The target is a Young's modulus of 168.59 GPa, within 10.00 GPa, among 12 crystals that contain aluminium. The Young's modulus is obtained for one candidate at a time from MACE-MPA-0 calculations in MACE.

The following table lists the volume per atom of the candidates, taken from earlier calculations.

<table>
<tr><th>candidate</th><th>volume per atom (Å³)</th></tr>
<tr><td>TiAl10W (P312)</td><td>15.414</td></tr>
<tr><td>Al6CuRu2 (C2/m)</td><td>13.859</td></tr>
<tr><td>Y2Sc4AlInN8 (P-1)</td><td>12.155</td></tr>
<tr><td>Li2Al2Se3S (Pm)</td><td>22.867</td></tr>
<tr><td>Al3Ga2As4P (Imm2)</td><td>22.950</td></tr>
<tr><td>Sc7AlN8 (C2/m)</td><td>11.154</td></tr>
<tr><td>LuSc3AlN5 (R3m)</td><td>11.267</td></tr>
<tr><td>Al2AgAu (P-1)</td><td>17.305</td></tr>
<tr><td>ZnAl2P2I2 (C2)</td><td>29.602</td></tr>
<tr><td>AlIn5N6 (P31m)</td><td>15.054</td></tr>
<tr><td>Al4Ni3Cu (Im-3m)</td><td>12.238</td></tr>
<tr><td>Al2GaIn2As5 (C2)</td><td>25.778</td></tr>
</table>

Within crystals that contain aluminium, earlier results show a lower Young's modulus mostly accompanying a larger volume per atom, which guides the selection.

A first calculation for LuSc3AlN5 yields 352.16 GPa. With the value too high, Li2Al2Se3S is chosen next for its larger volume per atom of 22.867 Å³. Its result is 41.99 GPa. A straight line through the last two results puts the target at a volume per atom of about 18.132 Å³. Of those left, Al2AgAu comes nearest (17.305 Å³), and it gives 85.25 GPa. As the value falls short of the target, the next candidate is chosen with a smaller volume per atom. This is Al4Ni3Cu (12.238 Å³), which yields 169.64 GPa. This identifies the crystal sought, after four runs.